## NaLaTi2O6 (P4/mmm): setting the lattice parameter c by means of pressure

The aim is to find the pressure at which the lattice parameter c of NaLaTi2O6 (P4/mmm) reaches 7.7379 Å, within 0.0060 Å. This is determined by calculations with PBEsol in Quantum ESPRESSO. Calculations are available only at the following settings: 0, 2.5, 5, 7.5 and 10 GPa.

The search begins at 10 GPa, where the result is 7.6826 Å. At this stage the result is too low. It is known that pressure usually shortens the lattice parameters. The search therefore moves to 5 GPa, where the calculated value is 7.7356 Å. As this lies within the tolerance, the search terminates here.